Strain along a shortest lattice vector under uniaxial stress required for a target minimum direct gap in InSnBiTe4 (single layer)

For InSnBiTe4 (single layer), runs with G0W0@PBE in VASP were used to locate the strain along a shortest lattice vector under uniaxial stress that gives a minimum direct gap of 1.091 eV ± 0.006 eV. Prior to these calculations, all structures had been relaxed using PBEsol. Results exist for the settings 0, +1, +2 and +3 % only. Intermediate settings were not computed.

The search begins at 0 %, where the result is 1.014 eV.

A value that is too low at the outermost setting leaves only one direction open. This was the outcome of the first run, and the search continued with +2 %, which gave 1.092 eV.

This is within the tolerance, and the search ends here.

An interpolation between the runs places the exact value of 1.091 eV near +1.97 %.